Goal: a Drude plasma energy of 8.830 eV for ZrN (rock salt), within 0.004 eV, set by shear strain between [110] and [001]. All runs are r2SCAN calculations in the unnamed plane-wave code. The answer must come from runs at 0, +0.75, +1.5 and +2.25 %, since these are the only settings that can be computed.

Starting at 0 % gives 8.914 eV. The first run already used a setting at the end of the range, and its value came out too high. That leaves only the settings on one side of it, so the next run uses +0.75 %. It gives 8.906 eV.

Continuing in the same direction to +2.25 % gives 8.827 eV. The result lies within the tolerance, and no further runs are needed. An interpolation between runs puts the exact value of 8.830 eV near +2.193 %.